I wanted the pressure at which BaZrN2 (P4/nmm) has a maximum zone-centre phonon frequency without LO shift of 687 cm⁻¹, to within 5 cm⁻¹. To find it, I ran BLYP in the unnamed code. Runs are possible at 0, 4, 8, 12 and 16 GPa and at no other settings.

At 0 GPa the result is 673 cm⁻¹. The next run uses 8 GPa and gives 716 cm⁻¹. I chose it because the first run, made at the extreme setting, gave a result that was too low, so only settings on one side were left. The linear estimate from the last two points is about 2.6 GPa. I ran the closest available setting, 4 GPa, and got 696 cm⁻¹. I stopped here without a setting that works. The neighbours 0 GPa and 4 GPa give results on either side of 687 cm⁻¹, and neither falls within the tolerance. 4 GPa comes closest with 696 cm⁻¹. Interpolating linearly between them gives about 2.4 GPa.